### Searching over the biaxial strain in the (001) plane for a chosen mean nearest-neighbour distance of GaInAsP (P-4m2)

The question is at which biaxial strain in the (001) plane the mean nearest-neighbour distance of GaInAsP (P-4m2) reaches 2.4585 Å, within 0.0010 Å. I answered it with calculations using LDA in CP2K. Keep in mind that calculations could only be done for -0.75, 0, +0.75 and +1.5 %.

The first run, at 0 %, gives 2.4515 Å. Given that stretching a crystal usually moves its atoms apart and that the result is too low, +1.5 % is next. That run returned 2.4649 Å.

From a linear estimate through the last two runs, the target should be near +0.78 %. The closest available setting, +0.75 %, gives 2.4582 Å. With that, the target is met within tolerance and no further runs are needed.